## Selecting among crystals of three elements by transverse speed of sound

Which of 12 crystals of three elements has a transverse speed of sound of 1.652 km/s, within 0.100 km/s? The transverse speed of sound is calculated with MACE-MPA-0 in MACE, one candidate at a time.

The mean nearest-neighbour distance of every candidate is already known from earlier calculations. The table lists these values.

```
candidate  structure  mean nearest-neighbour distance (Å)
Co2NiPt         C2/m                               2.5250
TaBO4       I4_1/amd                               1.5750
TaVC2          P-6m2                               2.0787
Sc3In2N5        R-3m                               2.2781
TiNb2N3        P-6m2                               2.1953
TlAgTe        P4/nmm                               3.1065
Ga3InAs4       P-43m                               2.5269
Ti2AsC          R-3m                               2.2801
PdPt3Si8        C2/m                               2.4002
Cu5AgSn2          Pm                               2.6621
Pd5PtC2           C2                               2.0734
Al2CoPt         P2_1                               2.4501
```

For crystals of three elements, earlier results link mean nearest-neighbour distance and transverse speed of sound: where the mean nearest-neighbour distance is larger, the transverse speed of sound is mostly lower. This trend guides the choice.

1. For the first candidate, TlAgTe, the result is 0.745 km/s.
2. This is too low, so the next candidate has a smaller mean nearest-neighbour distance: Cu5AgSn2, at 2.6621 Å. It gives 1.739 km/s.

That meets the tolerance. The search ends here after two runs.